To find the strain along [1-100] under uniaxial stress at which Bi6Te5Se (P3m1) attains a density of 8.297 g/cm³, within 0.005 g/cm³, we performed a series of PBE+D3(BJ) calculations with VASP 6.6.1. Since runs are possible only at -2, -1, 0, +1 and +2 %, the answer is restricted to these values.

The first calculation, at +2 %, gives 8.245 g/cm³. It is known that stretching a crystal usually lowers its density. As the current result was too low, this pointed to 0 % as the next setting, and the run there gave 8.300 g/cm³. The result is thus within the tolerance, and the search concluded after two runs in total.